**Adjusting the pressure until Y2TeSe2 (I-4m2) has the required lattice parameter c**

Goal: find the pressure at which Y2TeSe2 (I-4m2) has a lattice parameter c of 17.40 Å (±0.02 Å). All runs used PET-MAD-S 1.6+D3(BJ) in UPET. Runs are only available at 0, 2, 4 and 6 GPa.

I started at 0 GPa and got 17.70 Å.

The value is too high, and since pressure usually shortens the lattice parameters, the next run uses 4 GPa. It gives 17.49 Å.

A straight line through the last two runs reaches the target at about 5.7 GPa. The nearest available setting is 6 GPa, which gives 17.39 Å.

This is within the tolerance, and the search is done.